The share of Te replaced by Se giving IrTe2 (C2/m) a lattice parameter a of 18.99 Å (within 0.07 Å) is sought. Each run uses PBEsol in GPAW. Runs are available only at 0, 16.7, 66.7, 83.3 and 100 %.

Start at 83.3 %. Result: 18.74 Å. Low by more than the tolerance. Second point at 16.7 %: 19.67 Å. A line through the last two results gives about 65 %. Nearest setting is 66.7 %, result 18.99 Å. The result is close enough to 18.99 Å. Search ends.